We seek the share of In replaced by Ga at which AlIn2As3 (Pm) has a formation energy of -0.2659 eV/atom, within 0.0040 eV/atom. The calculations use PBEsol in GPAW. The available settings are 0, 25, 50, 75 and 100 %. No others can be used.

At 100 %, the first run yields -0.3451 eV/atom. An extreme setting was tried first. The value there is too low. Only one direction is left open. Setting 75 % is run next. It yields -0.3174 eV/atom. From the last two runs, a straight line gives about 29 %. We take 25 %, the nearest setting. It returns -0.2757 eV/atom. The step helped, but not enough. We continue to 0 %. This gives -0.2666 eV/atom. This is close enough. The search is complete after four runs.

Each run described above appears once in the next table. The rows follow the order of the calculations.

```
share replaced (%)  formation energy (eV/atom)
100                                    -0.3451
75                                     -0.3174
25                                     -0.2757
0                                      -0.2666
```